Ga4SnSe7 (Pc): finding the right strain along [001] under uniaxial stress for a target uniaxial stress

At which strain along [001] under uniaxial stress does the uniaxial stress of Ga4SnSe7 (Pc) come to -0.48 GPa, give or take 0.05 GPa? We answer this with PBEsol runs in VASP 6.6.1. The available settings are limited to -1, -0.5, +0.5 and +1 %, and the answer must be sought among these.

At +1 % the first run comes out at 0.45 GPa. -0.5 % is the next setting to try, since the current value is too high and more stretching needs more tensile stress. It comes out at -0.24 GPa. Drawing a straight line through the last two points puts the target near -1.02 %. So next is -1 %: -0.47 GPa. Close enough to -0.48 GPa, so we're done.